# Identification of a crystal with a specified minimum direct gap among crystals that contain selenium

Among 12 crystals that contain selenium, a crystal with a minimum direct gap of 2.208 eV ± 0.100 eV is sought. Candidates are calculated one after another using GPAW at the PBEsol level. The geometries were taken from an earlier relaxation with LDA. The candidates and their previously known mean atomic masses are as follows.

| candidate | mean atomic mass (u) |
|---|---|
| Ge2SnTe2Se (P3m1) | 99.69 |
| Al2GaInSe6 (R3) | 71.23 |
| ZnCd2Te2Se (Imm2) | 104.06 |
| K2Sn2Se5 (C2/c) | 78.94 |
| Zn3CdSe3S (R3m) | 72.19 |
| Mg6ZnCdSe8 (Cmmm) | 59.71 |
| MgZn3Be2Se6 (P31m) | 59.36 |
| Pb3TeSeS (P3m1) | 143.37 |
| SiSe2O6 (P2_1/c) | 31.34 |
| Mg2SeS (P3m1) | 39.91 |
| MgZn3Sn2Se6 (P31m) | 77.64 |
| Cd2SeS (P3m1) | 83.96 |

The choice of candidates is guided by earlier results for crystals that contain selenium, in which a higher mean atomic mass mostly goes with a smaller minimum direct gap.

The search begins with Cd2SeS, giving 0.635 eV.

To bring the value up, the next pick had a lower mean atomic mass. It was MgZn3Be2Se6, whose mean atomic mass was 59.36 u, and the result was 2.190 eV.

With this result inside the tolerance, the search among the crystals was concluded after two runs.